Controlling the in-plane stress of FeNi3B3 (Cc) with the biaxial strain in the (001) plane

The task is to find the biaxial strain in the (001) plane that gives FeNi3B3 (Cc) an in-plane stress of -4.03 GPa within 0.70 GPa. Each run is a PBE calculation in VASP 6.6.1. Runs are restricted to the following settings: -1.6, -0.8, +0.8 and +1.6 %.

I started at +1.6 %, which gives 6.56 GPa. So far the value is too high. The next setting follows from the fact that more stretching needs more tensile stress, which points to +0.8 %. Its result is 3.41 GPa.

The straight line through the two most recent points crosses the target at about -1.09 %. Running at -0.8 %, the nearest option, gives -3.63 GPa. That is within the tolerance, so the search stops here.